This entry records a search among 8 crystals of space group R-3m that contain selenium for one with an elastic constant C11 of 71 GPa, to within 1 GPa. Candidates are calculated one after another using SevenNet-l3i5+D3(BJ) in SevenNet. Earlier calculations provide the volume per atom for every candidate, as given in the following table.

| candidate | volume per atom (Å³) |
|---|---|
| NaSbSe2 | 24.90 |
| MnBi2Te2Se2 | 28.00 |
| BiSbTeSe2 | 28.94 |
| NaBiSe2 | 25.92 |
| Sb2Se3 | 25.90 |
| NaAsSe2 | 22.70 |
| Bi2Se3 | 28.26 |
| Bi8Se9 | 28.90 |

Previous results for crystals of space group R-3m that contain selenium point to an opposing tendency, namely that a larger volume per atom mostly accompanies a lower elastic constant C11. This informs the choice. Starting with MnBi2Te2Se2, the result was 69 GPa. The value lies below the target. The next calculation was for NaBiSe2, which has a smaller volume per atom (25.92 Å³), and the result was 72 GPa. This identifies the crystal in question, and no further candidates were examined.